The aim was a lattice parameter c of 6.7062 Å for Zr3Ge3N8 (C2), with a tolerance of 0.0070 Å, reached by varying the share of Ge replaced by Si. All runs were done in VASP 6.6.1 at the PBE level. Runs were available for 0, 33.3, 66.7 and 100 %, and only for these.

The first run, at 33.3 %, gave 6.8424 Å.

Since the result was too high and a single run gave no direction, a second run followed at 0 %. The result was 6.8434 Å.

The direction of the last step was wrong. A run at 66.7 %, on the other side, gave 6.7276 Å.

Moving in the same direction, the next run was at 100 %, which gave 6.7086 Å.

With this the target of 6.7062 Å was met within the tolerance, and the search stopped.